At what pressure does the volume per atom of CsAu (CsCl type) reach 32.52 Å³, to within 0.40 Å³? This question is addressed here by calculations with PBEsol in Quantum ESPRESSO 7.5. The set of settings at which calculations were possible is limited to 0, 2, 4 and 8 GPa.

The starting point is 0 GPa, for which the calculation returns 35.71 Å³.

The value obtained so far is too high. Since pressure lowers the volume per atom, the next run uses 2 GPa, which gives 32.34 Å³.

The result is therefore within the tolerance, and the search concludes.

Interpolating between the calculated points, a value of exactly 32.52 Å³ would correspond to roughly 1.89 GPa.